Which of 8 crystals of space group I-4 has a volume per atom of 23.9 Å³, within 0.5 Å³? We calculate the volume per atom for one candidate at a time, with MACE-MPA-0 in MACE 0.3.16.

For all candidates the mean atomic mass is known in advance. Here it is:

| candidate | mean atomic mass (u) |
|---|---|
| ScNbGe2O8 | 34.26 |
| NiCu2SnS4 | 54.09 |
| Zr2HfGeO8 | 46.80 |
| Ca2WTeO8 | 43.30 |
| MgCdGe2As4 | 72.71 |
| Si5GeN8 | 23.22 |
| Ga4SiGeSe2 | 67.19 |
| Cr2AgBiO8 | 45.74 |

Earlier data on crystals of space group I-4 show a trend. Those with a higher mean atomic mass mostly also have a larger volume per atom. We let this trend guide the search.

1. We start with Ca2WTeO8. The result is 13.7 Å³.
2. Too low. MgCdGe2As4 has a higher mean atomic mass, 72.71 u. Its result is 26.0 Å³.
3. The last two results give a linear estimate: a mean atomic mass of about 67.69 u. We take Ga4SiGeSe2, at 67.19 u, as the nearest remaining candidate. It gives 24.1 Å³.

This crystal meets the target. No further calculation is needed.